Calculations with WC in FLEUR MaX-R8.1 were used to find the biaxial strain in the (001) plane at which Co4Ru2WMo (Amm2) attains a density of states near the Fermi level of 0.798 states/eV per atom, within 0.007 states/eV per atom. The structures used had been relaxed beforehand with PBEsol. No settings other than 0, +1, +2 and +3 % can be used in the calculations.

The search was begun at 0 %, where 0.777 states/eV per atom was obtained.

With the first run placed at the end of the range and its value found to be too low, the settings on one side were excluded. The calculation at +2 % followed and gave 0.847 states/eV per atom.

A linear estimate from the last two runs places the target near +0.6 %. The run was made at +1 %, the closest setting available, and gave 0.810 states/eV per atom.

Between 0 % and +1 %, two neighbouring settings, the target of 0.798 states/eV per atom is passed, but neither result lies within the tolerance. The nearer one belongs to +1 % and amounts to 0.810 states/eV per atom. On a straight line between the two, the target would be reached at about +0.6 %.